### Picking a crystal from crystals that contain aluminium to match a set longitudinal speed of sound

Question: which of these 11 crystals that contain aluminium reaches a longitudinal speed of sound of 5.761 km/s, within 0.200 km/s? I answer it by calculating candidates one by one with PET-OMAD-S in UPET 0.3.1. Earlier calculations give the mean nearest-neighbour distance of each candidate, as listed below.

| candidate | mean nearest-neighbour distance (Å) |
|---|---|
| Mg2AlAgTe4 (I-42m) | 2.6853 |
| AlAuTe2 (R-3m) | 2.8524 |
| NbAlC2 (P6_3mc) | 2.0212 |
| YSc2AlN4 (P4/mmm) | 2.0934 |
| Al6AsP5 (Cm) | 2.3737 |
| HfAlNi2 (Heusler) | 2.6088 |
| Al2GaAs2P (Cm) | 2.3952 |
| LaAl2 (cubic Laves) | 3.0013 |
| Sc3AlGaN5 (Cmcm) | 2.1285 |
| Al2GaInSb3As (Pm) | 2.5874 |
| Al6Ga4In2As3P9 (P1) | 2.3853 |

Among crystals that contain aluminium, a larger mean nearest-neighbour distance has mostly gone with a lower longitudinal speed of sound in earlier results, and this guides my choice. I start with Al6AsP5, whose longitudinal speed of sound comes out as 7.212 km/s. Too high. I move to a larger mean nearest-neighbour distance and choose HfAlNi2 (2.6088 Å), which gives 4.759 km/s. I draw a straight line through the last two results. It meets the target at a mean nearest-neighbour distance near 2.5128 Å, so I take Al2GaInSb3As, with 2.5874 Å, and get 4.082 km/s. This is against the rule of thumb: Al2GaInSb3As lies further from the target. Other factors besides the mean nearest-neighbour distance matter, so I keep searching. Since that falls short, I pick Al6Ga4In2As3P9, with the smaller mean nearest-neighbour distance of 2.3853 Å. Its result is 5.774 km/s. This is the crystal I was looking for, found after four runs.